This entry records a search for the biaxial strain in its plane that brings the mean nearest-neighbour distance of HfSeS (single layer) to 2.5946 Å, with a tolerance of 0.0010 Å. Each run uses r2SCAN in GPAW 26.7.0. Calculations are available only at 0, +0.8, +1.6 and +2.4 %.

A first run at 0 % yields 2.5883 Å. At this stage the result is too low. It is known that stretching a crystal usually moves its atoms apart, so the search moved to +1.6 %, which gave 2.6013 Å. The last two runs, joined by a straight line, reach the target at approximately +0.78 %. The next run is therefore at +0.8 %, which gives 2.5948 Å. That is close enough to the target of 2.5946 Å, and the search stops after three runs.